Tuning the minimum direct gap of AlN (wurtzite) by strain along [11-20] under uniaxial stress

At what strain along [11-20] under uniaxial stress does AlN (wurtzite) have a minimum direct gap of 4.40 eV, within 0.01 eV? Calculations with rev-vdW-DF2 in CP2K answer this. Runs exist for -2.25, -1.5, -0.75 and 0 % only.

Starting at 0 % yields 4.36 eV. Too low a value at the very first setting, which lies at one end of the range, leaves settings on one side only. Of these, −1.5 % is tried next and gives 4.47 eV. Drawing a straight line through the two latest results puts the target near −0.55 %. At −0.75 %, the nearest setting, the result is 4.42 eV. Between −0.75 % and 0 %, which are neighbours among the available settings, the result passes through 4.40 eV, yet neither run lands within the tolerance. The search ends with −0.75 % as the closest, at 4.42 eV. Interpolating linearly gives about −0.50 %.